The question is which of 15 crystals of space group R3 that contain oxygen has a density of 7.94 g/cm³, to within 0.20 g/cm³. To answer it, we calculate the density candidate by candidate, using PBEsol in SIESTA. Here is the mean atomic mass of each candidate, which is already known:

| candidate | mean atomic mass (u) |
|---|---|
| ScAl3O6 | 22.2 |
| InNi2SbO6 | 45.0 |
| ScIn3O6 | 48.5 |
| YAl3O6 | 26.6 |
| ScGa3O6 | 35.0 |
| Na2Ta2S3O3 | 55.2 |
| Na2Nb2S3O3 | 37.6 |
| MgTi2NiO6 | 27.5 |
| Na2Sb2S3O3 | 43.4 |
| MnFeBi2O6 | 62.5 |
| LiZr2BiO6 | 49.4 |
| Cd2GePbO6 | 60.1 |
| Ti2RuBiO6 | 50.2 |
| GaCuSi2O6 | 28.5 |
| ZrMn2SnO6 | 41.6 |

To choose well, we use what earlier results show for crystals of space group R3 that contain oxygen, namely that a higher mean atomic mass mostly comes with a higher density.

First we calculate GaCuSi2O6 and get a density of 5.26 g/cm³. The value is below the target. We move to a higher mean atomic mass and pick LiZr2BiO6, with 49.4 u, which gives 6.26 g/cm³. Too low. So we look for a higher mean atomic mass and choose MnFeBi2O6, at 62.5 u. Its result is 8.93 g/cm³. A straight line through the last two results puts the target at a mean atomic mass of about 57.6 u. Of the crystals left, Na2Ta2S3O3 comes nearest, with 55.2 u, and it gives 5.71 g/cm³. A linear estimate based on the last two results points to a mean atomic mass of about 60.3 u. We pick Cd2GePbO6, whose mean atomic mass of 60.1 u is nearest among the remaining crystals, and get 8.03 g/cm³. That is the crystal we wanted. The search ends here.